A worked example: biaxial strain in the (0001) plane and the in-plane stress of AlInSbP (R3m)

Here we search for one setting. What biaxial strain in the (0001) plane brings the in-plane stress of AlInSbP (R3m) to -1.617 GPa? We accept any result within 0.200 GPa. The runs use VASP with LDA. The answer must come from the settings we can actually run. Those are -2, -1, +1 and +2 %, and only those.

We start at -2 %. The result is -2.204 GPa.

We are too low at the moment. Recall that more stretching needs more tensile stress. This points us to +1 %, which gives 1.109 GPa.

A linear estimate from the last two runs puts the target near -1.5 %. We take the closest setting we have, -1 %. The result is -1.111 GPa.

The search ends without a match. Settings -2 % and -1 % are neighbours, and the target of -1.617 GPa falls between their results. Neither result is close enough. The nearer one is -1 %, at -1.111 GPa. Drawing a straight line between them, we would expect the target at about -1.5 %.